### Solution: choosing the biaxial strain in the (0001) plane that gives Cs2ZrZn3F12 (R-3m) its wanted band gap

The task is to find the biaxial strain in the (0001) plane at which Cs2ZrZn3F12 (R-3m) has a band gap of 4.40 eV, within 0.01 eV. The runs use r2SCAN in GPAW. At settings other than 0, +1.2, +2.4 and +3.6 %, no runs are possible.

A first calculation at +2.4 % yields 4.47 eV. The result lies above the target. To find the direction, a second run is made at +1.2 %: 4.44 eV.

From the last two runs, a linear estimate gives about −0.4 %. Of the settings available, 0 % is nearest: 4.40 eV. This is within the tolerance, so the search ends here.